## The maximum zone-centre phonon frequency without LO shift of SiO2 (P3_221) as a function of biaxial strain in the (0001) plane: locating a target value

We look for the biaxial strain in the (0001) plane that brings the maximum zone-centre phonon frequency without LO shift of SiO2 (P3_221) to 1132.9 cm⁻¹, allowing a tolerance of 0.5 cm⁻¹. The calculations use PBEsol in VASP 6.6.1. Calculations are available only at -4.5, -3, -1.5 and 0 %, so the answer has to be one of these settings.

At 0 %, the starting point, the result is 1140.3 cm⁻¹.

Too high at the outermost setting: the remaining candidates all lie on one side. Moving to -3 %, we obtain 1132.9 cm⁻¹.

This is within the tolerance, so the search ends here.